# Finding the biaxial strain in the (100) plane that gives Li2AgCl3 (Immm) a chosen volume per atom

At what biaxial strain in the (100) plane does the volume per atom of Li2AgCl3 (Immm) reach 18.268 Å³, within 0.020 Å³? We answer this with calculations using PBEsol in Quantum ESPRESSO 7.5. Only the following settings are available for runs: 0, +0.8, +1.6 and +2.4 %.

Starting at 0 %, we find 17.952 Å³. The value so far is too low. Since stretching a crystal usually gives it more volume, the next setting should be +0.8 %. The run at +0.8 % gives 18.099 Å³. The linear estimate from the last two runs is about +1.72 %. The nearest setting we can use is +1.6 %, and it yields 18.256 Å³. This result is close enough to the target of 18.268 Å³, and we stop here after three runs.

The table below lists every run described above, in the order in which it was carried out.

```
strain (%)  volume per atom (Å³)
0                         17.952
0.8                       18.099
1.6                       18.256
```